Selecting among crystals that contain aluminium by formation energy

The question to be answered is which of 14 crystals that contain aluminium has a formation energy of −0.226 eV/atom, within 0.030 eV/atom. The formation energy is calculated for one candidate at a time with PBE in VASP 6.6.1.

Earlier calculations give the mean nearest-neighbour distance of the candidates, which is tabulated below.

| candidate | mean nearest-neighbour distance (Å) |
|---|---|
| TaAl5CuW (P4/mmm) | 2.686 |
| ZnAl6SnN8 (Pm) | 1.913 |
| TiAl2Ag (P-6m2) | 2.811 |
| ScNb2AlPb4O12 (Amm2) | 2.045 |
| AlB4P5 (R3m) | 2.003 |
| Al6CuRu2 (C2/m) | 2.603 |
| AlGaIn2As3N (Pm) | 2.273 |
| Nb4AlC3 (P6_3/mmc) | 2.285 |
| Al2InNi (P2/m) | 2.631 |
| AlGaIn2Sb2As2 (Pm) | 2.605 |
| Al3Co (P4/mmm) | 2.545 |
| LaAl2Ge2 (P-3m1) | 2.690 |
| Al5GaSb3As2P (Pm) | 2.526 |
| Al3In3AsP5 (P1) | 2.433 |

Earlier results for crystals that contain aluminium show a tendency for a larger mean nearest-neighbour distance to go with a higher formation energy, and this tendency guides the search.

1. Al5GaSb3As2P is calculated first. The result is −0.289 eV/atom.
2. This is too low, so a crystal with a larger mean nearest-neighbour distance is taken next: Al3Co, whose mean nearest-neighbour distance is 2.545 Å. It gives −0.273 eV/atom.
3. A value below the target calls for a crystal with a larger mean nearest-neighbour distance. The choice falls on Al6CuRu2 (2.603 Å), which yields −0.472 eV/atom.
4. For Al6CuRu2, the value departs from the target instead of approaching it, which shows that the mean nearest-neighbour distance is not the only factor. The search goes on. As the result is too low, LaAl2Ge2 is taken next, its mean nearest-neighbour distance of 2.690 Å being larger. The calculation gives −0.481 eV/atom.
5. Against expectation, LaAl2Ge2 has taken the search further from the target. Thus the mean nearest-neighbour distance alone does not decide the outcome, and further candidates must be tried. As the result is too low, TiAl2Ag is taken next, its mean nearest-neighbour distance of 2.811 Å being larger. The calculation gives −0.220 eV/atom.

The crystal sought has thus been found, after five runs.